At which biaxial strain in the (10-10) plane does the mean nearest-neighbour distance of AuPd (R-3m) reach 2.779 Å, within 0.003 Å? We answer this with calculations using EAM in LAMMPS. Only the following settings can be used in a run: 0, +1.2, +2.4 and +3.6 %.

The first setting tried is 0 %, which gives 2.813 Å.

The result of the first run, made at the edge of the range of settings, was above the target. This leaves settings on one side only. Of these, +1.2 % is run next, with the result 2.801 Å.

The linear estimate from the last two runs is about +3.4 %. At +3.6 %, the nearest available setting, the result is 2.763 Å.

A straight line through the last two runs reaches the target at about +2.6 %. The nearest available setting is +2.4 %, and it gives 2.781 Å.

The value is close enough to the target of 2.779 Å, so no further run is needed.